The share of K replaced by Na at which the lattice parameter a of CsK3 (P4/mmm) reaches 4.5322 Å, within 0.0400 Å, is determined from calculations with PBE+D3(BJ) in CP2K. The set of settings for which runs are possible is limited to 0, 33.3, 66.7 and 100 %.

The search is started at 66.7 %, which yields 4.8268 Å. As the value is too high and one run gives no indication of the direction to take, the calculation is repeated at 0 %, yielding 5.3477 Å.

The previous step went in the wrong direction, so the next calculation is performed at 100 %, on the other side, and gives 4.5433 Å. The result therefore agrees with the target of 4.5322 Å within the tolerance, so no further runs were made. In total, three runs were required.